Target: volume per atom of Ge (P6_3/mmc) equal to 22.5 Å³, within 0.1 Å³. The biaxial strain in the (10-10) plane needed is found from LDA calculations in SIESTA 5.4.2. Calculations can be carried out at -2.4, -1.6, -0.8 and 0 % and at no other settings.

At 0 %, 22.8 Å³ is obtained. The value so far is too high. Since stretching a crystal usually gives it more volume, the next setting was taken on the side this indicates: −1.6 %, which gave 22.2 Å³. By a straight line through the two latest results, the target lies at about −0.80 %. The run at −0.8 %, nearest to it, gives 22.5 Å³. This meets the target of 22.5 Å³ within the tolerance. No further runs were made.